The question is which of 8 crystals that contain arsenic has a band gap of 1.1 eV, within 0.1 eV. I calculate the band gap with PBE+D3+SOC in GPAW 26.7.0, one candidate at a time. I did not relax the structures in this step. They had been relaxed with PBEsol beforehand.

The mean atomic mass of each candidate is known in advance, as listed here.

| candidate | structure | mean atomic mass (u) |
|---|---|---|
| Ga2SbAs | P-4m2 | 84 |
| BAs | zinc blende | 43 |
| Cd2SiGeAs4 | I-4 | 78 |
| Ga4As3P | Cm | 67 |
| GaAlAs2 | P3m1 | 62 |
| CdSiAs2 | I-42d | 73 |
| AlIn2SbAs2 | P3m1 | 88 |
| Ga2AsP | P-4m2 | 61 |

Earlier results for crystals that contain arsenic show that those with a higher mean atomic mass mostly have a smaller band gap. This relation guides the choice among the candidates. The first candidate is GaAlAs2, with a band gap of 0.7 eV. Below the target, so next comes BAs, whose mean atomic mass is lower at 43 u. It gives 1.1 eV. This is the crystal I was looking for, so the search ends here.